We look among 9 crystals that contain carbon for one with an elastic constant C11 of 261.1 GPa, within 10.0 GPa. The elastic constant C11 is calculated with PET-OMAD-S in UPET, one candidate after another.

The table below lists the formation energy of each candidate, as known from earlier calculations.

```
candidate         formation energy (eV/atom)
NbVC (P3m1)                          -0.4911
Nb4PC2S (P-6m2)                      -0.9087
Si3Sn2C3 (R3m)                        0.3711
NbWC (P3m1)                          -0.3255
Hf3Si5C8 (P-4)                       -0.0483
TaNb4CN4 (P3m1)                      -1.1596
GeSn4C (P3m1)                         0.4946
Hf3CN2 (P-3m1)                       -1.6885
TiTa3C4 (P4/mmm)                     -0.7951
```

We know from earlier results that, within crystals that contain carbon, a higher formation energy usually comes with a lower elastic constant C11, and we let this guide the choice.

Our first calculation is for NbWC, and the result is 407.5 GPa. To bring the value down, the next candidate is Si3Sn2C3, with a higher formation energy, namely 0.3711 eV/atom. Its result is 239.4 GPa. To raise the value, the next candidate is Hf3Si5C8, with a lower formation energy, namely -0.0483 eV/atom. Its result is 267.8 GPa. With this value inside the tolerance, the search is complete after three runs, and this crystal is the one sought.